Target: a formation energy of -0.783 eV/atom, with a tolerance of 0.030 eV/atom, from a pool of 13 crystals that contain sulfur. We calculate candidates one by one with WC in SIESTA 5.4.2.

This table gives the known mean atomic mass for every candidate.

```
candidate           mean atomic mass (u)
MgHgSi2S5O (P1)                    45.74
CuInS2 (R3m)                       60.62
ZnPbS2 (R-3m)                      84.17
Zn3CdS4 (Cm)                       54.60
Zn2SeS (R-3m)                      60.45
In2Cu2Se3S (C2)                    78.21
Hg5Se2S3 (R-3m)                   125.71
ScCuS2 (P3m1)                      43.16
Al2S3 (R-3c)                       30.03
Zn3CdSeS3 (R3m)                    60.46
AlGaAu2S4 (I-4)                    77.36
MgZn2S3 (I-4m2)                    41.87
CsLaSn2S6 (P4/mmm)                 70.16
```

We can use what is known for crystals that contain sulfur. In earlier results, those with a higher mean atomic mass mostly had a higher formation energy, so that is how we pick.

Starting with ZnPbS2, we get -0.665 eV/atom.

Since that is too high, we choose In2Cu2Se3S, with a lower mean atomic mass of 78.21 u, and obtain -0.405 eV/atom.

That run for In2Cu2Se3S moved away from the target. Mean atomic mass does not settle it by itself, and we carry on. Since that is too high, we choose Zn3CdS4, with a lower mean atomic mass of 54.60 u, and obtain -0.763 eV/atom.

With -0.763 eV/atom, Zn3CdS4 is within range of -0.783 eV/atom. That took three runs.